The search covers 12 crystals that contain sulfur. The target is a Debye temperature of 148.5 K with a tolerance of 10.0 K, and each candidate is calculated singly with PET-OMAD-S in UPET 0.3.1. The mean atomic mass of each candidate needs no new calculation. It is given in the table below.

```json
[
  {"candidate": "Zn7Se6S", "structure": "Imm2", "mean atomic mass (u)": 68.82},
  {"candidate": "Hg2SeS", "structure": "R3m", "mean atomic mass (u)": 128.05},
  {"candidate": "YSc3S4", "structure": "Pm-3m", "mean atomic mass (u)": 44.00},
  {"candidate": "Cu2HgPbSeS3", "structure": "P1", "mean atomic mass (u)": 88.75},
  {"candidate": "TaNbCS", "structure": "Imm2", "mean atomic mass (u)": 79.48},
  {"candidate": "Cd3HgS4", "structure": "P-43m", "mean atomic mass (u)": 83.26},
  {"candidate": "Cs2PtS2", "structure": "Immm", "mean atomic mass (u)": 105.00},
  {"candidate": "La2S3", "structure": "P-3m1", "mean atomic mass (u)": 74.80},
  {"candidate": "GaInS2", "structure": "Pmn2_1", "mean atomic mass (u)": 62.17},
  {"candidate": "YVS4", "structure": "I4_1/amd", "mean atomic mass (u)": 44.68},
  {"candidate": "PdSeS", "structure": "P2_13", "mean atomic mass (u)": 72.48},
  {"candidate": "BeHgS2", "structure": "R3m", "mean atomic mass (u)": 68.43}
]
```

In crystals that contain sulfur, the Debye temperature and the mean atomic mass have mostly varied in opposite directions in earlier results. The search relies on this tendency when choosing candidates. For the first candidate, Cd3HgS4, the Debye temperature is 198.4 K. The target lies below this value. The next crystal should have a higher mean atomic mass, and Cu2HgPbSeS3, at 88.75 u, is chosen. Its result is 186.6 K. A linear estimate based on the two most recent results suggests a mean atomic mass of about 106.48 u. The nearest remaining crystal is Cs2PtS2, whose mean atomic mass is 105.00 u. It gives 183.6 K. This result is too high. A crystal with a higher mean atomic mass is taken next. This is Hg2SeS, with a mean atomic mass of 128.05 u, and it gives 149.3 K. This crystal is therefore the one sought, and the search ends.